**Searching crystals that contain magnesium for a given formation energy**

The question: which of 13 crystals that contain magnesium has a formation energy of -0.685 eV/atom, within 0.090 eV/atom? We calculate the formation energy with r2SCAN in VASP 6.6.1, one candidate at a time.

The table lists the volume per atom of each candidate, as known from earlier calculations.

```
candidate,structure,volume per atom (Å³)
MgRh2O4,spinel,11.169
MgIr2O4,spinel,11.689
Mg2TiGeO6,R3,9.905
Mg2TiGeO6,Cc,12.048
MgCdMo2O8,P2,11.735
Mg5HgS6,P3m1,23.155
Mg3Zn3Se4S2,P-4m2,23.260
MgZnO2,Cmmm,12.346
MgAl2AgAu2,P-3m1,16.745
MgSnTeSe,Ima2,28.626
Mg5Zn2Se7,Immm,19.963
MgS,P6_3mc,22.586
MgCdSe2,P3m1,27.547
```

Among crystals that contain magnesium, a larger volume per atom mostly goes with a higher formation energy, according to earlier results. That helps us pick the next candidate. We begin with Mg5HgS6, which gives -1.411 eV/atom. Too low, so we move to a larger volume per atom and try MgSnTeSe (28.626 Å³), which gives -0.637 eV/atom. So this is the crystal we wanted, and the search ends here.